To locate the pressure giving a change in volume per atom of −2.13 % (within 0.10 %) for NbMoN2 (P-6m2), a series of PBE calculations was run in Quantum ESPRESSO. The grid of settings comprised 2.5, 5, 7.5 and 10 GPa only.

Starting at 5 GPa, we obtained −1.47 %.

The value was too high. To establish which way to proceed, a second run was carried out at 7.5 GPa, with the result −2.17 %. The value was within the tolerance, and the search was complete after two runs.